Band gap as a selection criterion for films that contain iodine

A band gap of 3.9 eV, within 0.1 eV, is the target of this search among 11 films that contain iodine. For each candidate, the band gap is obtained from a separate PBE calculation in GPAW.

Earlier calculations provide the mean nearest-neighbour distance for each candidate. These values are collected below.

| candidate | crystal structure | film | mean nearest-neighbour distance (Å) |
|---|---|---|---|
| Cs2SnI6(111) | Fm-3m | 13.9 Å | 3.178 |
| CsI3(001) | Pnma | 5.2 Å | 3.186 |
| Li2ICl(11-20) | R-3m | 6.0 Å | 2.584 |
| CsI(001) | – | 8 Å, Cs at the surface | 3.823 |
| BiSeI(010) | Pnma | 4.2 Å | 2.750 |
| BaI2(010) | Pnma | 10.9 Å | 3.485 |
| NaInI2(010) | – | 12 Å, Na at the surface | 3.204 |
| Na3I2Cl(11-20) | P-3m1 | 8.8 Å | 2.919 |
| Mg2AsI(11-20) | R3m | 4.4 Å | 2.583 |
| Ni2AsI(11-20) | P-6m2 | 3.7 Å | 2.394 |
| MnCdPI(11-20) | P3m1 | 3.9 Å | 2.582 |

Among films that contain iodine, earlier results show that the band gap is mostly larger where the mean nearest-neighbour distance is larger. The candidates are chosen with this in mind. The calculation of Mg2AsI(11-20) is carried out first and gives 1.9 eV. A larger mean nearest-neighbour distance is sought in the next candidate because the last result lies below the target. This leads to CsI3(001), with 3.186 Å, which gives 2.1 eV. This result is below the target, so a crystal with a larger mean nearest-neighbour distance is taken next: CsI(001), whose mean nearest-neighbour distance is 3.823 Å. It gives 4.0 eV. The search is complete after three runs: CsI(001) gives 4.0 eV, which meets the target of 3.9 eV.